For W2Mo2Se5S3 (P3m1), the aim is a minimum direct gap of 0.65 eV, within 0.02 eV. The biaxial strain in the (0001) plane is varied, and each setting is calculated with GFN1-xTB in tblite 0.8.0. Calculations are available only at -1.6, -0.8, 0, +0.8 and +1.6 %.

The first setting tried is 0 %. It gives 0.72 eV. Since the value is too high and one run gives no trend, a further run follows at +1.6 %. It gives 0.58 eV.

Fitting a straight line through the last two runs suggests about +0.80 %. At +0.8 %, the nearest available setting, the value is 0.65 eV. With this value the target is reached within the tolerance. The search is complete.

The table below lists all runs described above. They appear in the order in which they were made.

| strain (%) | minimum direct gap (eV) |
|---|---|
| 0 | 0.72 |
| 1.6 | 0.58 |
| 0.8 | 0.65 |